The question was which of these 13 crystals of three elements has a mean nearest-neighbour distance of 2.74 Å, give or take 0.03 Å. I ran the candidates one by one with r2SCAN in VASP. For guidance I used the mean atomic mass, which is known for all of them:

| candidate | mean atomic mass (u) |
|---|---|
| TlAsF6 (R-3) | 49.2 |
| Ti3BeGa2 (P-3m1) | 48.7 |
| BaCu2As2 (I4/mmm) | 82.9 |
| AlAgSe2 (Amm2) | 73.2 |
| LuYZn17 (R3m) | 72.4 |
| Fe2CoSn (F-43m) | 72.3 |
| LaZnNi (P-62m) | 87.7 |
| LiBiO3 (R-3) | 52.8 |
| Cd5Se2S3 (Cm) | 81.6 |
| Al2BiSe4 (P4/nnc) | 82.7 |
| HfWO5 (Pmm2) | 63.2 |
| Sn2OF5 (C2/m) | 43.6 |
| Sc2GeTe4 (I-4m2) | 96.1 |

The choice follows a trend seen for crystals of three elements: where the mean atomic mass is higher, the mean nearest-neighbour distance is mostly larger too.

First up was HfWO5. The result was 1.88 Å. That is too low, so I picked a crystal with a higher mean atomic mass: Sc2GeTe4, at 96.1 u. It gave 2.91 Å. A straight line through the two latest results hits the target at a mean atomic mass of about 90.7 u. The best match left is LaZnNi, at 87.7 u, and it gave 2.74 Å. That matches 2.74 Å within the tolerance. This is the one. It took three runs.